Here is how I searched the 11 crystals of two elements for one with a band gap of 15.616 eV, to within 0.300 eV. Each band gap was calculated separately with mBJ in VASP 6.6.1. I should add that the structures used here had already been relaxed with HSE06+D3.

I started from the known mean atomic mass of each candidate, listed in the table below.

```
candidate  structure  mean atomic mass (u)
Ga2Te5          C2/m                111.06
HgI           I4/mmm                163.75
CO2             Cmce                 14.67
CS2             Cmce                 25.38
Al2Te5          C2/m                 98.85
PbF4            C2/c                 56.64
SiS2       CdI2 type                 30.74
CS2           rutile                 25.38
CF4             C2/c                 17.60
SnF4            C2/c                 38.94
P2S3          P2_1/c                 31.63
```

Earlier results for crystals of two elements show that those with a higher mean atomic mass mostly have a smaller band gap, and I used this to guide the choice.

To begin with I took Ga2Te5, which gave 0.759 eV.

This was too low, which called for a lower mean atomic mass. I chose CF4 at 17.60 u, and the result was 15.558 eV.

That matches 15.616 eV, so this crystal is the one the search was after.